Using MACE-MPA-0+D3(BJ) in MACE 0.3.16, we calculate the bulk modulus of 14 crystals of space group R-3 one after the other until one of them comes within 4.0 GPa of 137.2 GPa.

Earlier calculations provide the mean nearest-neighbour distance of every candidate, as summarized in the following table.

```json
[
  {"candidate": "CaZrO3", "mean nearest-neighbour distance (Å)": 2.1124},
  {"candidate": "La2AlGaO6", "mean nearest-neighbour distance (Å)": 2.0227},
  {"candidate": "Li2NbVO6", "mean nearest-neighbour distance (Å)": 1.9193},
  {"candidate": "Sc2AlGaO6", "mean nearest-neighbour distance (Å)": 1.9394},
  {"candidate": "Ba6Na2BiAsO12", "mean nearest-neighbour distance (Å)": 2.2255},
  {"candidate": "LaTaPb2O6", "mean nearest-neighbour distance (Å)": 2.1662},
  {"candidate": "Sc2GaInO6", "mean nearest-neighbour distance (Å)": 2.0451},
  {"candidate": "AlInO3", "mean nearest-neighbour distance (Å)": 1.9373},
  {"candidate": "NaTaO3", "mean nearest-neighbour distance (Å)": 2.0106},
  {"candidate": "La2SnPbO6", "mean nearest-neighbour distance (Å)": 2.1938},
  {"candidate": "Li2TaVO6", "mean nearest-neighbour distance (Å)": 1.9194},
  {"candidate": "La2TiPbO6", "mean nearest-neighbour distance (Å)": 2.1090},
  {"candidate": "AlGaBi2O6", "mean nearest-neighbour distance (Å)": 2.0251},
  {"candidate": "Li2ReCl6", "mean nearest-neighbour distance (Å)": 2.4108}
]
```

In crystals of space group R-3, as earlier results show, the bulk modulus mostly decreases as the mean nearest-neighbour distance becomes larger. This served as our guide in the search.

1. For La2AlGaO6, the first candidate, the calculated bulk modulus is 187.9 GPa.
2. To bring the value down, we take LaTaPb2O6, which has a larger mean nearest-neighbour distance (2.1662 Å). This gives 114.0 GPa.
3. The next candidate is chosen with a straight line through the last two results, which meets the target at a mean nearest-neighbour distance of about 2.1211 Å. This is closest to CaZrO3 (2.1124 Å), which gives 121.2 GPa.
4. To bring the value up, we take Sc2GaInO6, which has a smaller mean nearest-neighbour distance (2.0451 Å). This gives 138.9 GPa.

This is within the tolerance of the target value, so this crystal is the one we wanted and no further candidates need to be checked.